Here we look for the share of Nb replaced by Zr at which the lattice parameter b of Ta3Nb3Sn2 (Pmm2) equals 5.37 Å, within 0.01 Å, based on PBEsol calculations in Quantum ESPRESSO 7.5. Runs are available only at the following settings: 0, 33.3, 66.7 and 100 %.

The first run, at 100 %, gives 5.44 Å. A first run at the edge of the range gave too high a value. There is nothing further out to try, so the search moves inward to 66.7 %, which yields 5.40 Å.

From a straight line through the two latest results, the target should be reached at roughly 42 %. At 33.3 %, the nearest setting available, the result is 5.37 Å. That falls within the tolerance, which completes the search in three runs.